## Matching a wanted formation energy within crystals that contain silicon

The aim here is to find, among 11 crystals that contain silicon, one with a formation energy of −0.3892 eV/atom to within 0.0300 eV/atom. Each candidate gets its own r2SCAN+SOC calculation in the unnamed code, one after the other. For each candidate, the mean nearest-neighbour distance is known from calculations done before. The values are:

\begin{tabular}{lrr}
\hline
candidate & structure & mean nearest-neighbour distance (Å) \\
\hline
ZnSiP2 & I-42d & 2.283 \\
NbSiC2 & R3m & 1.960 \\
VSiC2 & R3m & 1.905 \\
CuSiP2 & I-42d & 2.256 \\
TiTaSi4 & F222 & 2.534 \\
WSiC2 & R3m & 1.929 \\
TiNbSi4 & F222 & 2.540 \\
MoSiC2 & R3m & 1.929 \\
TiWSi4 & F222 & 2.500 \\
TiMoSi4 & F222 & 2.503 \\
SiSnP2 & I-42d & 2.402 \\
\hline
\end{tabular}

In earlier results for crystals that contain silicon, those with a larger mean nearest-neighbour distance have tended to show a lower formation energy, and we use that to choose the next candidate.

The search opens with WSiC2. Its formation energy is 0.2509 eV/atom.

Too high. Going to a larger mean nearest-neighbour distance, we tried TiMoSi4 (2.503 Å) and got −0.4727 eV/atom.

Going by a linear estimate from the last two results, the target lies at a mean nearest-neighbour distance of about 2.437 Å. The best match left is SiSnP2 at 2.402 Å, giving 0.0601 eV/atom.

Drawing a straight line through the two latest results, the target should sit at a mean nearest-neighbour distance of roughly 2.487 Å. Among those left, TiWSi4 is nearest at 2.500 Å. Its result is −0.3810 eV/atom.

So this is the crystal we were looking for, and the search ends after four runs.